### Screening crystals that contain chromium for a given elastic constant C44

Among 14 crystals that contain chromium, which one has an elastic constant C44 of 24.2 GPa, within 6.0 GPa? r2SCAN calculations in VASP are run for one candidate at a time.

From earlier calculations, the candidates have the following values of mean nearest-neighbour distance.

```
candidate         structure  mean nearest-neighbour distance (Å)
Cr2Al                I4/mmm                               2.4361
Cr2CdSe4             spinel                               2.5622
CrTe              rock salt                               2.8672
CrB2                 P6/mmm                               1.9168
HfCr3N4               Pm-3m                               2.1469
CrB3                   R-3m                               1.8272
CrSi2                P6_222                               2.4529
Hf3CrN4               Pm-3m                               2.2323
CrAgS2                  R3m                               2.4083
ZrCrN2               P4/mmm                               2.2102
Cr2Ga                I4/mmm                               2.4405
HfCrC2               P4/mmm                               2.1976
BaCrO3     cubic perovskite                               2.1227
VCr               CsCl type                               2.5064
```

For crystals that contain chromium, earlier results indicate that the elastic constant C44 is mostly lower where the mean nearest-neighbour distance is larger. The search uses this to decide which candidate to try.

The search starts with BaCrO3. The result is 137.2 GPa. This is too high. The next candidate is Cr2CdSe4, whose mean nearest-neighbour distance is larger, at 2.5622 Å. It gives 36.8 GPa. That is too high. So the next candidate has a larger mean nearest-neighbour distance: CrTe, with 2.8672 Å. It gives 24.1 GPa. This is the crystal searched for. The search ends.